### Searching among crystals of space group P-6m2 for a given elastic constant C33

One at a time, candidates from 12 crystals of space group P-6m2 are calculated with PBEsol in the unnamed code, until one shows an elastic constant C33 of 1025 GPa within 30 GPa. The candidates and their mean nearest-neighbour distance, as found in earlier calculations, are as follows.

| candidate | mean nearest-neighbour distance (Å) |
|---|---|
| Fe3Ge2 | 2.345 |
| Nb2AsP | 2.546 |
| V2W3N5 | 2.115 |
| Zr2TaNbN4 | 2.212 |
| SrMgSi | 2.902 |
| NaIn2TlC2 | 2.502 |
| ZrTaNb2N4 | 2.193 |
| Ta2W3C5 | 2.196 |
| Ti2Ta2VN5 | 2.133 |
| WN2 | 1.634 |
| TaNb5N6 | 2.192 |
| TaNbGe2 | 2.534 |

The choice is guided by a trend seen in earlier results for crystals of space group P-6m2: those with a larger mean nearest-neighbour distance mostly show a lower elastic constant C33.

The search starts with Ta2W3C5, whose elastic constant C33 comes out as 902 GPa. That is too low, so a crystal with a smaller mean nearest-neighbour distance comes next: V2W3N5, whose mean nearest-neighbour distance is 2.115 Å. It gives 838 GPa. The result for V2W3N5 does not follow the rule of thumb and lies further from the target. Other factors besides the mean nearest-neighbour distance play a part, and the search goes on. Since the value is too low, the search turns to a smaller mean nearest-neighbour distance, choosing WN2 (1.634 Å). It gives 1019 GPa. Since the value is within the tolerance, this crystal is the answer, and no further crystals need to be checked.